Which biaxial strain in the (100) plane gives In2SbAs (P-4m2) the wanted volume per atom

For In2SbAs (P-4m2), we vary the biaxial strain in the (100) plane and calculate the volume per atom with r2SCAN in VASP 6.6.1 until it meets 31.340 Å³, within 0.060 Å³. The available runs cover -2.25, -1.5, -0.75 and 0 % and no other settings.

At 0 %, the first calculation yields 31.813 Å³. Because stretching a crystal usually gives it more volume, a result that is too high points to -1.5 % as the next setting. That run gives 31.212 Å³. The results at -1.5 % and 0 % lie on either side of the target. A run at -0.75 %, between them, yields 31.515 Å³. Between -1.5 % and -0.75 % there is no further setting, and the target of 31.340 Å³ sits between their results. Neither is within the tolerance. The search reports -1.5 % as the closest, at 31.212 Å³, and estimates by a straight line that the target lies near -1.18 %.